Here we want to know what pressure brings the minimum direct gap of Sr2HfTiO6 (P4/mmm) to 2.63 eV, within a tolerance of 0.01 eV. Each step is a calculation with PBEsol using CP2K. Keep in mind that runs can only be done at the following settings: 0, 3, 6 and 12 GPa.

Starting at 0 GPa, the result is 2.56 eV.

The first run already used a setting at the end of the range, and its value came out too low. That leaves only the settings on one side of it, so the next run uses 6 GPa. It gives 2.63 eV. Since this lies within the tolerance, no further runs are needed.